Density of ZnSnPb2O5 (P3m1) as a function of biaxial strain in the (0001) plane

We want the biaxial strain in the (0001) plane that brings the density of ZnSnPb2O5 (P3m1) to 7.73 g/cm³. A deviation of up to 0.01 g/cm³ is accepted. The runs use rev-vdW-DF2, in VASP 6.6.1. Runs are only possible at -1.6, -0.8, 0, +0.8 and +1.6 %.

We start at 0 %. The result is 7.82 g/cm³. So far the value is too high. Since stretching a crystal usually lowers its density, the search moves to +1.6 %. The result is 7.73 g/cm³. The result falls within the tolerance. No further runs are needed.